A survey of crystals that contain aluminium for a chosen maximum zone-centre phonon frequency without LO shift

Calculations with PBEsol in VASP are used to identify which of 10 crystals that contain aluminium reaches a maximum zone-centre phonon frequency without LO shift of 1159 cm⁻¹, within 30 cm⁻¹, by taking the candidates one at a time.

The volume per atom of every candidate is already known from earlier calculations, as the following table shows.

| candidate | volume per atom (Å³) |
|---|---|
| LuYAl2O6 (P-3m1) | 11.37 |
| Li3Al (I4/mmm) | 16.61 |
| Ti4AlN3 (P6_3/mmc) | 11.07 |
| AlIn2N3 (P-3m1) | 11.14 |
| AlB2N3 (P3m1) | 7.37 |
| AlAgO2 (Pna2_1) | 12.56 |
| AlBSb2 (R3m) | 23.45 |
| AlB2N3 (P-4m2) | 7.25 |
| AlNi (WC type) | 12.19 |
| AlInS2 (C2/c) | 23.23 |

Among crystals that contain aluminium, a larger volume per atom has mostly gone together with a lower maximum zone-centre phonon frequency without LO shift in earlier results, and the search uses this to decide which candidate to try. Taking AlInS2 first, we obtain 493 cm⁻¹. That result is too low, so a crystal with a smaller volume per atom comes next: AlIn2N3, whose volume per atom is 11.14 Å³. It gives 604 cm⁻¹. Being below the target, the result points toward a smaller volume per atom, so we calculate AlB2N3 (P-4m2) (7.25 Å³) and find 1151 cm⁻¹. With that, the search is over, since this crystal matches the target within the tolerance after three runs.